# Finding a crystal with a given volume per atom among crystals of space group I4_1/amd

Among 15 crystals of space group I4_1/amd, we look for one with a volume per atom of 43.38 Å³, within 1.00 Å³. The volume per atom is calculated for one candidate at a time with PBE in VASP 6.6.1.

To guide the choice, the table below gives the mean atomic mass of each candidate, which is known in advance.

```
candidate	mean atomic mass (u)
Ga2B	50.1
I	126.9
Ru	101.1
ZnSnN2	53.0
Co	58.9
ZrF2	43.1
BiTe2	154.7
Pb	207.2
TaSi2	79.0
Na2Ga	38.6
RuC2	41.7
Be2P	16.3
SrNb	90.3
Be2Au	71.7
InP2	58.9
```

For crystals of space group I4_1/amd, earlier results suggest a useful rule: where the mean atomic mass is higher, the volume per atom is mostly larger too. This helps decide which candidate to try.

We start with Ru. Its volume per atom is 15.50 Å³.

This is too low, so the next candidate should have a higher mean atomic mass: BiTe2, with 154.7 u. It gives 46.40 Å³.

A straight line through the last two results puts the target at a mean atomic mass of about 149.5 u. Of the candidates left, I comes nearest (126.9 u), and it gives 43.57 Å³.

This is close enough to the target of 43.38 Å³, so this crystal is the one the search was looking for, found after three runs.